Which of 8 crystals that contain lanthanum has a band gap of 2.38 eV, within 0.10 eV? We calculate the band gap one candidate at a time with r2SCAN in GPAW. Structures used here come from earlier relaxations with PBEsol. The following table gives the known mean atomic mass for all candidates.

```
candidate              mean atomic mass (u)
La2Zn3NiPd3Ge3 (P3m1)                 89.15
LaTaO4 (P-4m2)                        63.98
LaRu2P2 (I4/mmm)                      80.60
La2AlAs3 (P-6m2)                      88.26
SrLaTiAlO6 (F-43m)                    39.74
LaNi2Ge2 (I4/mmm)                     80.31
NaLaTi2O6 (P4/mmm)                    35.36
LaYH2O4 (Pm)                          36.73
```

In earlier results for crystals that contain lanthanum, the mean atomic mass and the band gap mostly moved in opposite directions, with a higher mean atomic mass matching a smaller band gap. This informs which candidate comes next. The first candidate is LaNi2Ge2, and its band gap comes out as 0.00 eV. The value is short of the target, so we pick SrLaTiAlO6, whose mean atomic mass is lower at 39.74 u. The calculation gives 3.37 eV. The result exceeds the target. We move to a higher mean atomic mass and take LaTaO4 (63.98 u), which yields 2.40 eV. The result is close enough to 2.38 eV, and this crystal completes the search.